CoNiPt2 (Cmmm): solving for the share of Pt replaced by Pd at a wanted volume per atom

For CoNiPt2 (Cmmm), I searched for the share of Pt replaced by Pd that gives a volume per atom of 12.79 Å³ within 0.02 Å³, using EAM in LAMMPS 22 Jul 2025. There are no runs outside 0, 25, 50, 75 and 100 %, so intermediate settings cannot be checked.

A first run at 75 % yields 12.99 Å³. That is too high, and one run does not show which direction helps, so I ran 100 % as well: 13.16 Å³.

From a linear estimate the target lies at about 46 %, so next is 50 %, the closest available. It gives 12.86 Å³. Continuing in the same direction to 25 % gives 12.80 Å³. This meets the target within the tolerance. Total: four runs.